### Crystals that contain arsenic with a specified elastic constant C33

The task is to find, among 11 crystals that contain arsenic, one with an elastic constant C33 within 3 GPa of 137 GPa. Each candidate requires a separate PET-OMAD-S+D3(BJ) calculation in UPET 0.3.1. Earlier calculations give the following values of mean nearest-neighbour distance for the candidates.

```json
[
  {"candidate": "Al3AsPN (P3m1)", "mean nearest-neighbour distance (Å)": 2.131},
  {"candidate": "GaInAs2 (P-4m2)", "mean nearest-neighbour distance (Å)": 2.487},
  {"candidate": "AlGa2As2N (I-4m2)", "mean nearest-neighbour distance (Å)": 2.225},
  {"candidate": "In5SbAs2P2 (I-4m2)", "mean nearest-neighbour distance (Å)": 2.590},
  {"candidate": "Ga2SbAs (P-4m2)", "mean nearest-neighbour distance (Å)": 2.492},
  {"candidate": "Ga2AsP (P3m1)", "mean nearest-neighbour distance (Å)": 2.358},
  {"candidate": "Al4Ga3As6N (R3m)", "mean nearest-neighbour distance (Å)": 2.317},
  {"candidate": "AlGa2As3 (P3m1)", "mean nearest-neighbour distance (Å)": 2.428},
  {"candidate": "Al5AsP4 (I-4)", "mean nearest-neighbour distance (Å)": 2.356},
  {"candidate": "AlIn4As5 (R3m)", "mean nearest-neighbour distance (Å)": 2.553},
  {"candidate": "Al7Sb2As5 (R3m)", "mean nearest-neighbour distance (Å)": 2.468}
]
```

The choice is guided by earlier results for crystals that contain arsenic, in which a larger mean nearest-neighbour distance was mostly accompanied by a lower elastic constant C33. Run 1: Al4Ga3As6N, 162 GPa. Too high. Next: AlGa2As3, with a larger mean nearest-neighbour distance (2.428 Å). Result: 137 GPa. This crystal is the one sought, and the search ends after two runs.